This search concerns Mg2SeS (I-42d) and its static permittivity. The target is 6.5, with a tolerance of 0.1. The setting to vary is the share of Mg replaced by Zn, and the runs use r2SCAN in the unnamed plane-wave code. The only settings that can be computed are 0, 25, 50, 75 and 100 %.

The first run is at 25 %. It gives 7.1. This value is too high. One run does not show which way to go. A second run is therefore made at 75 %. It gives 8.4.

A straight line through the two latest runs suggests about 2 %. The run is made at 0 %, the closest available setting. It gives 6.5. That meets the target of 6.5. No further runs are needed.